Biaxial strain in the (001) plane as a control parameter for the volume per atom of TiSiO4 (F-43m)

Calculations with r2SCAN in GPAW are used to locate the biaxial strain in the (001) plane at which TiSiO4 (F-43m) has a volume per atom of 20.48 Å³, within 0.02 Å³. Calculations are available only at -1.5, 0, +1.5 and +3 %.

Beginning at 0 %, the calculation returns 20.65 Å³.
It is known that stretching a crystal usually gives it more volume. Given a result that is too high, the search continued with −1.5 %, which gave 20.48 Å³.
With this result inside the tolerance, the search is complete.